Using GLLB-SC in GPAW, we look for the biaxial strain in the (11-20) plane that brings the band gap of Pb2SeS (R-3m) to 1.016 eV, within 0.007 eV. The crystal structures were relaxed beforehand with PBE. We can run calculations at 0, +1, +2 and +3 % and at no other settings.

Starting at +1 %, the result is 1.118 eV.

The value is too high, but one run alone does not tell us which way to move. A second run at +3 % gives 1.019 eV.

This meets the target of 1.016 eV within the tolerance, so no further runs are needed.